The question is at which pressure the density of AlAs (zinc blende) reaches 3.928 g/cm³, within 0.020 g/cm³. Calculations with r2SCAN in VASP answer it. Calculations are available only at 0, 2, 4 and 6 GPa, so the answer must be chosen from these settings.

At 0 GPa, the starting point, the result is 3.700 g/cm³.

Because pressure raises the density, a value that is too low calls for a move to 4 GPa. That setting gives 3.879 g/cm³.

A straight line through the two latest results gives about 5.1 GPa for the target. The nearest available setting, 6 GPa, yields 3.960 g/cm³.

Neither 4 GPa nor 6 GPa reaches 3.928 g/cm³ within the tolerance, although their results enclose it and the two settings are neighbours. The better of them is 6 GPa, giving 3.960 g/cm³. A straight line between their results meets the target at about 5.2 GPa.